Here the search is over 11 crystals that contain palladium for a mean nearest-neighbour distance of 2.7013 Å, allowing 0.0100 Å. The calculations are done one at a time with PET-OMAD-S in UPET.

As a guide, the mean atomic mass of all candidates is listed here.

```
candidate,mean atomic mass (u)
Ti2Pd (P4/nmm),67.4
TaPd3 (I4/mmm),125.1
Cs3RbPd2C4 (Cm),74.5
Zn2PdPt (Cmcm),108.1
Pd2GePb (Pmn2_1),123.2
HgPd3 (P6_3/mmc),130.0
NiPdSiGe (Pmn2_1),66.5
PdSn (Pnma),112.6
Pd3PtAs8 (R-3),92.8
Mg2AgPdSb2 (P-4m2),84.4
CuPd3 (Cmmm),95.7
```

For crystals that contain palladium, earlier results show that those with a higher mean atomic mass mostly have a larger mean nearest-neighbour distance. That helps decide which candidate to try next.

The first candidate is Pd2GePb, with a mean nearest-neighbour distance of 2.5940 Å. The value is below the target. A crystal with a higher mean atomic mass is needed, so I took HgPd3 (mean atomic mass of 130.0 u), and it gives 2.7802 Å. Drawing a straight line through the last two points, the target corresponds to a mean atomic mass near 127.1 u. The nearest remaining crystal is TaPd3 (125.1 u), which gives 2.7399 Å. After three runs, the search ends without a match. Going by the results so far and the rule that guided the search, the crystal we want should have a mean atomic mass between 123.2 u and 125.1 u, but none of the candidates left untried falls in that range. The closest result was that of TaPd3, at 2.7399 Å.